The task was to identify which of 12 crystals that contain aluminium has a formation energy of −0.20 eV/atom within 0.03 eV/atom. The formation energy was computed successively for individual candidates with PBEsol in VASP 6.6.1. The following table gives the volume per atom of the candidates, taken from earlier calculations.

\begin{tabular}{lrr}
\hline
candidate & structure & volume per atom (Å³) \\
\hline
VAl2Ge & P4/mmm & 14.61 \\
AlInB10As12 & Cm & 15.38 \\
TiAlCuIr & F-43m & 13.76 \\
Al3In2N5 & R3m & 12.39 \\
Cr4AlGaB4 & Cmmm & 9.26 \\
AlGa2Sb4As & P-4m2 & 30.10 \\
Al3B2P5 & R3m & 16.80 \\
LiGdAl3 & I4mm & 18.93 \\
TiTaAlC & P-6m2 & 13.83 \\
Al6Cu2Ru & Cmcm & 16.12 \\
Ti4AlGa3 & Pmmm & 15.27 \\
Al2GaSb2P & P3m1 & 25.93 \\
\hline
\end{tabular}

Among crystals that contain aluminium, a larger volume per atom has mostly been found together with a higher formation energy in earlier results, and the selection of candidates was guided accordingly. The first candidate, TiAlCuIr, gives a formation energy of −0.66 eV/atom. Since the result is too low, Al2GaSb2P, whose volume per atom is larger at 25.93 Å³, was calculated next, giving −0.20 eV/atom. The result lies within the tolerance, and this crystal is therefore the one sought.